### Strain along [110] under uniaxial stress as a route to a target density in LiHg (CsCl type)

For LiHg (CsCl type), the aim is a density of 9.947 g/cm³, within 0.007 g/cm³, and the strain along [110] under uniaxial stress needed for it is sought through calculations with PBE in SIESTA. Runs could be performed at -1.5, -0.75, 0, +0.75 and +1.5 % and at no other settings.

To begin with, a run at −1.5 % gives 10.052 g/cm³. The value so far was too high. Since stretching a crystal usually lowers its density, the next run moved to −0.75 %, which gave 10.018 g/cm³. The last two runs, joined by a straight line, point to about +0.82 %. The closest available setting, +0.75 %, gives 9.952 g/cm³. That result is within the tolerance, and no further runs were needed.

All of the runs just described appear in the table below, arranged in the order they were performed.

```
strain (%)  density (g/cm³)
−1.5                 10.052
−0.75                10.018
0.75                  9.952
```